### Finding a target change in volume per atom among phosphorus-doped crystals

My aim was to find a crystal among 13 phosphorus-doped crystals with a change in volume per atom of 2.770 %, allowing a deviation of 0.200 %. Each candidate was calculated separately with MACE-MPA-0 in MACE. The table below lists the distance to the site's neighbours of each candidate, taken from earlier calculations.

```
candidate   crystal structure                     defect  mean distance to neighbours (Å)
Si7Ge3Sn2                P3m1  P-doped, cell of 36 atoms                             2.48
Ga3AlN4                  P3m1  P-doped, cell of 32 atoms                             2.21
MgBe4Se4S                Imm2  P-doped, cell of 50 atoms                             2.29
Cd2TeSe                  P3m1  P-doped, cell of 36 atoms                             2.52
Nb2C                CdI2 type  P-doped, cell of 27 atoms                             2.35
CdSiN2                 Pna2_1  P-doped, cell of 32 atoms                             2.17
VC                  rock salt  P-doped, cell of 32 atoms                             2.25
Cd5HgTe3S3               P3m1  P-doped, cell of 36 atoms                             2.51
Cu2Sb                  P4/nmm  P-doped, cell of 24 atoms                             2.61
Ta2C                CdI2 type  P-doped, cell of 27 atoms                             2.34
Zn5CdO6                  P3m1  P-doped, cell of 36 atoms                             2.25
Ba2SnO4                I4/mmm  P-doped, cell of 35 atoms                             2.44
Mg4Te2SeS                  Pm  P-doped, cell of 32 atoms                             2.49
```

Earlier results for phosphorus-doped crystals show that those with a larger distance to the site's neighbours mostly have a smaller change in volume per atom. I used this to guide my choice.

1. The first candidate I calculated was P-doped Cd2TeSe, and its change in volume per atom came out as -1.905 %.
2. Since the result was below the target, I moved to a smaller distance to the site's neighbours and tried P-doped VC (2.25 Å), which gave 2.686 %.

That meets the target of 2.770 % within the tolerance, so this is the crystal I wanted, found after two runs.